The aim is to find the strain along [100] under uniaxial stress at which the density of Cu4SbAs (P4mm) reaches 8.466 g/cm³, within 0.007 g/cm³. Calculations with PBEsol in VASP 6.6.1 are used to answer this. Runs can be performed at -2, -1, 0, +1 and +2 %, and at no settings in between.

At 0 %, the first calculation gives a value of 8.420 g/cm³. At this point the result is too low. It is known that stretching a crystal usually lowers its density. This points the search toward −2 %, where the value is 8.485 g/cm³. From the last two runs, a linear estimate puts the target at about −1.4 %. The closest setting available is −1 %, and there the result is 8.452 g/cm³. Both neighbouring settings, −2 % and −1 %, miss the tolerance, although the target of 8.466 g/cm³ lies between their results. The search therefore reports −1 % as the closest, with 8.452 g/cm³. Interpolating linearly between the two results gives an estimate of about −1.4 %.